Using VASP 6.6.1 with PBEsol, we search for the pressure that gives Sb4P3I3 (Pm) a change in volume per atom of -4.0 %, accepting any result within 0.3 % of this value. Runs are available at 1, 2, 3 and 4 GPa and at no other setting.

A first calculation at 4 GPa gives a value of -10.8 %. The extreme setting used in the first run produced a value that was too low, which leaves only one side of the range open. The run with 2 GPa follows and gives -6.8 %. A straight line through the last two runs reaches the target at about 0.6 GPa. The nearest available setting is 1 GPa, and there the calculation gives -4.1 %. Since this falls inside the tolerance, the search ends, after three runs in total.